For Ca3BiN (Pm-3m), the pressure is changed until the isotopically pure lattice thermal conductivity at 300 K is 5.11 W/(m K), within 0.04 W/(m K). All runs are done with PBEsol in Quantum ESPRESSO 7.5. Only the values 0, 0.5, 1 and 2 GPa can be sampled in the calculations.

We start at 0 GPa. The result is 4.93 W/(m K). Run one used the outermost setting, and the value came out too low. The remaining settings are all on one side. The search moved to 0.5 GPa. This run gave 5.14 W/(m K). This meets the target of 5.11 W/(m K) within the tolerance. The search ends. The runs, interpolated, place an exact 5.11 W/(m K) at about 0.429 GPa.